Reaching a set band gap in WO3 (ReO3 type) by varying the biaxial strain in the (001) plane

The question is which biaxial strain in the (001) plane gives WO3 (ReO3 type) a band gap of 0.393 eV, to within 0.008 eV. I answered it with PBEsol calculations in VASP 6.6.1. Runs are only available at 0, +1, +2 and +3 %.

Starting at +2 %: 0.439 eV.

Too high. With one point the direction is unclear, so a second run at 0 % gives 0.543 eV.

Drawing a straight line through the last two results gives about +2.9 %. At +3 %, the closest setting, the result is 0.388 eV.

Close enough to 0.393 eV, so that ends the search after three runs.